### Finding the biaxial strain in the (001) plane at which LaPd2As2 (I4/mmm) reaches a target density

For LaPd2As2 (I4/mmm), the biaxial strain in the (001) plane is varied until the density comes to 8.413 g/cm³, within 0.020 g/cm³. The calculations use PET-MAD-S 1.6 in UPET 0.3.1. Runs are possible at 0, +1.5, +3 and +4.5 % only.

At +4.5 %, the result is 8.187 g/cm³. The search moves to +1.5 %, because the value is too low and stretching a crystal usually lowers its density. At +1.5 % the result is 8.410 g/cm³. This is within the tolerance, and the search ends after two runs.